The question here is at which strain along [111] under uniaxial stress the band gap of LiZnP (half-Heusler) reaches 1.02 eV, within 0.01 eV. We answer it with PBEsol calculations in GPAW. Keep in mind that runs are possible only at -2.25, -1.5, -0.75 and 0 %, and at no other setting.

First we try 0 %. The result is 1.15 eV. Since the first run sat at one end of the range and its value was already too high, there is only one direction left to go. So we move to -1.5 %, which gives 1.07 eV. The linear estimate from the last two runs is about -2.44 %. We take -2.25 %, the nearest setting we have, which gives 1.02 eV. Close enough, so no further runs are needed.